# A numerical search through crystals that contain iridium for a wanted density

The question is which of 10 crystals that contain iridium has a density of 10.06 g/cm³, within 0.30 g/cm³. I calculate the density for one candidate at a time with PBE in CP2K.

The table lists the known mean atomic mass of each candidate.

| candidate | mean atomic mass (u) |
|---|---|
| CoNi2IrGe4 (Pm) | 82.4 |
| Ir3Pb2Se2 (R-3m) | 164.1 |
| NiIrGe (P4/nmm) | 107.8 |
| Ni3IrSi2Ge2 (I4mm) | 71.2 |
| CaIrSi3 (I4mm) | 63.3 |
| TiIrSi (Pnma) | 89.4 |
| HfNiIr2Si4 (Pm) | 91.7 |
| PtIr (R-3m) | 193.7 |
| NiIr3Si2Ge2 (Pm) | 104.6 |
| Al8Cu2PtIr (P422) | 60.9 |

Earlier results for crystals that contain iridium show that those with a higher mean atomic mass mostly have a higher density. I use this to guide the choice of the next candidate. The first candidate is NiIr3Si2Ge2, which gives 11.71 g/cm³. The last value is too high. I continue with TiIrSi, whose mean atomic mass of 89.4 u is lower, and get 10.12 g/cm³. This crystal is the one I was looking for, so the search ends here.